**Rb2PdCl6 (Fm-3m): steering its minimum direct gap with the thickness of a film with (111) faces**

The task is to find the thickness of a film with (111) faces at which Rb2PdCl6 (Fm-3m) has a minimum direct gap of 1.646 eV, within 0.010 eV. Calculations with r2SCAN, run in GPAW, provide the answer. The available runs cover 5.7, 11.4, 17.1 and 22.8 Å and nothing in between.

We start at 22.8 Å and obtain 1.536 eV.

With the first run at an extreme setting already falling short, the search can move in one direction only. It continues with 17.1 Å and obtains 1.573 eV.

That step went the right way but not far enough, so the next run goes further, to 5.7 Å. It gives 1.811 eV.

The target lies between the results at 5.7 Å and 17.1 Å, so the next run goes to 11.4 Å, between the two. It gives 1.639 eV.

The value meets the target of 1.646 eV within the tolerance. The search is complete after four runs.